## Search among crystals that contain manganese for a set density

Task: find which of 11 crystals that contain manganese has a density of 5.30 g/cm³, within 0.20 g/cm³. The density is calculated for one candidate at a time, with r2SCAN in VASP.

For every candidate, the mean atomic mass is known in advance. It is given below.

```
candidate           mean atomic mass (u)
MnGaPd2 (Heusler)                  84.38
MnInNi2 (Heusler)                  71.79
MnCoAuGe (F-43m)                   95.87
MnNiRhGe (F-43m)                   72.29
MnAlCo2 (P4_2/mmc)                 49.95
MnAl12 (Im-3)                      29.13
Sc2MnAlC (P4/mmm)                  36.77
MnFeO3 (R3c)                       31.76
Mn5SiB2 (I4/mcm)                   40.55
CaMnO3 (Pnma)                      28.60
MnFeCo2Ni4 (Pmm2)                  57.93
```

Earlier results on crystals that contain manganese are used here. In that group, the density is mostly higher where the mean atomic mass is higher.

1. Run 1 is MnAl12. The density comes out at 3.09 g/cm³.
2. Too low. We choose MnAlCo2, with a higher mean atomic mass of 49.95 u. It gives 7.26 g/cm³.
3. Linear estimate from the last two results: mean atomic mass near 40.16 u. Closest remaining candidate: Mn5SiB2, at 40.55 u. Result: 6.64 g/cm³.
4. Too high, so we look for a lower mean atomic mass. MnFeO3 has 31.76 u. It gives 5.25 g/cm³.

The target was 5.30 g/cm³. This crystal meets it, so the search stops.